The question here is at which strain along [100] under uniaxial stress the minimum direct gap of Al3As2P (I-4m2) reaches 2.478 eV, within 0.006 eV. We answer it with G0W0@PBE calculations in VASP. The crystal structures had been relaxed with PBE before these calculations. The available settings are -2.25, -1.5, -0.75 and 0 %, and no others can be run.

Our first run is at 0 %, with a result of 2.508 eV.

With the first run at one end of the range and its value too high, the remaining choices all lie on one side. Running -0.75 % gives 2.476 eV.

The target of 2.478 eV is met within the tolerance, and the search ends here.

An interpolation between the runs puts exactly 2.478 eV at roughly -0.703 %.